Matching a wanted band gap within a set of crystals that contain hafnium

Which of these 10 crystals that contain hafnium has a band gap of 1.5 eV, within 0.2 eV? To find out, we calculate the band gap candidate by candidate, with PBE in SIESTA. The crystal structures were not relaxed with the same method. That step had already been done with PBEsol. The table below lists the mean atomic mass of each candidate, which is already known.

```
candidate            mean atomic mass (u)
ZrHf2Ge3N8 (P1)                        56
ZrHfGeSnO8 (Pmmm)                      49
ZrHfTa2Si4 (Pmmm)                      93
Hf2SiGeO8 (Immm)                       49
ZrHf2Sn3N8 (P1)                        65
ZrHf3S8 (I-42m)                        74
HfSi3O8 (Pmmm)                         33
ZrHfO4 (I4_1/a)                        56
HfNi6Si3Ge3 (P-6m2)                    64
ZrHf3O8 (Amm2)                         63
```

In earlier results for crystals that contain hafnium, crystals whose mean atomic mass is higher mostly have a band gap that is smaller. This gives us a reasonable order in which to try the candidates. Our starting candidate is HfNi6Si3Ge3. Its band gap turns out to be 0.0 eV. Since the value is too low, the next candidate should have a lower mean atomic mass. We take ZrHfGeSnO8, with 49 u, which gives 1.2 eV. The result is below the target. We therefore choose a candidate with a lower mean atomic mass, namely HfSi3O8 at 33 u, and obtain 1.6 eV. This is close enough to the target, so we have found the crystal in question.